## Finding the right biaxial strain in the (001) plane for a chosen strain normal to the plane in Ti5SiN8 (F-43m)

Calculations with PET-MAD-S 1.6, run in UPET 0.3.1, are used here to find the biaxial strain in the (001) plane that brings the strain normal to the plane of Ti5SiN8 (F-43m) to -0.8 % within 0.2 %. Not every setting is open to calculation. Runs can be carried out at -2, -1, +1 and +2 % only.

At -1 %, the starting point, the result is 0.9 %. It is well established that a crystal that is stretched in a plane usually gets thinner across it. Given that the current value is too high, +2 % is the natural next choice, and it yields -1.9 %. Going by a straight line through the last two runs, the target should be near +0.8 %. The nearest setting, +1 %, produces -0.9 %. That is within the tolerance, so the search ends after three runs.